### Finding the biaxial strain in the (0001) plane that gives YCo3B2 (P6/mmm) the volume per atom we want

At what biaxial strain in the (0001) plane does the volume per atom of YCo3B2 (P6/mmm) reach 11.018 Å³, to within 0.010 Å³? In this example we answer that question with PET-OMat-S calculations in UPET. You cannot pick any setting you like, though. A run can be carried out at 0, +1, +2 and +3 % only.

Starting at +1 %, we obtain 10.951 Å³. At the moment the value is too low. It helps to recall that stretching a crystal usually gives it more volume. Following this, we choose +3 %, and the result is 11.118 Å³. A straight line through the last two runs reaches the target at about +1.8 %. The nearest setting available is +2 %, which gives 11.018 Å³. The result is close enough to the target value of 11.018 Å³, so no further runs are needed.